### Screening of crystals of three elements by mean nearest-neighbour distance

Which of 16 crystals of three elements has a mean nearest-neighbour distance of 2.09 Å, within 0.04 Å? The mean nearest-neighbour distance is calculated for one candidate at a time, with PBEsol+D3(BJ)-ATM in the unnamed plane-wave code. Each candidate's mean atomic mass is known in advance:

| candidate | structure | mean atomic mass (u) |
|---|---|---|
| TaMo3S8 | P-6m2 | 60.44 |
| NaMgAs | P4/nmm | 40.74 |
| SiCO4 | Cmmm | 17.35 |
| LaCuO2 | R-3m | 58.61 |
| In4SbP3 | P-43m | 84.25 |
| BaTiO3 | Amm2 | 46.64 |
| Zn3HgTe4 | P-43m | 113.39 |
| Ga4SbP3 | P-43m | 61.70 |
| Mg2AlTl | F-43m | 69.99 |
| YAlO3 | cubic perovskite | 32.78 |
| GaInTe2 | P-6m2 | 109.94 |
| GaAl3N4 | P-43m | 25.84 |
| LiAlO2 | P4_12_12 | 16.48 |
| CuScO2 | R-3m | 35.12 |
| Zr4Se3S5 | Cm | 63.51 |
| HgZnTe2 | P-4m2 | 130.29 |

The search relies on earlier results for crystals of three elements. In these, the mean nearest-neighbour distance is mostly larger where the mean atomic mass is higher.

In4SbP3 is calculated first. It gives 2.57 Å. Too high. So the next pick has a lower mean atomic mass. BaTiO3, with 46.64 u, gives 2.07 Å. This is the crystal that was looked for. The search ends here.